At which pressure does the volume per atom of CdS (wurtzite) reach 24.453 Å³, within 0.070 Å³? Calculations with Stillinger-Weber in LAMMPS can answer this. Runs were possible at a fixed set of settings only. These were 0, 1, 2, 3 and 4 GPa.

The search begins at 4 GPa, with a result of 23.382 Å³.
It is known that pressure lowers the volume per atom. With the value too low, the search turns to 3 GPa. The result there is 23.715 Å³.
A linear estimate from the last two results points to about 0.8 GPa. We run the closest setting, 1 GPa, and get 24.438 Å³.
That meets the target of 24.453 Å³, so the search is over.